We are looking for a crystal with a formation energy of -2.734 eV/atom, within 0.090 eV/atom, among 12 crystals of space group P4mm that contain oxygen. The formation energy of each candidate is calculated with vdW-DF-C09 in SIESTA 5.4.2, one by one.

The table below collects the volume per atom of each candidate, taken from earlier calculations.

| candidate | volume per atom (Å³) |
|---|---|
| ZrTiPb2O6 | 13.41 |
| CuSn5O6 | 16.54 |
| Cu2GeSnO4 | 13.31 |
| MgTiO3 | 12.07 |
| MgSn5O6 | 17.32 |
| ZrNbPb2O6 | 13.83 |
| Sr2ZrTiO6 | 13.08 |
| ZnSn5O6 | 16.98 |
| ZrHfPb2O6 | 14.30 |
| CdSn5O6 | 17.33 |
| W3MoO12 | 13.92 |
| Ba2ZrTiO6 | 13.78 |

Previous results give us a rule of thumb for crystals of space group P4mm that contain oxygen. When their volume per atom is larger, their formation energy is mostly higher too, and this guides the choice.

Our first calculation, for Sr2ZrTiO6, gives -3.599 eV/atom. That is too low, so the next pick has a larger volume per atom: ZrHfPb2O6, at 14.30 Å³. It gives -2.780 eV/atom. This crystal fits the target of -2.734 eV/atom, and the search ends here.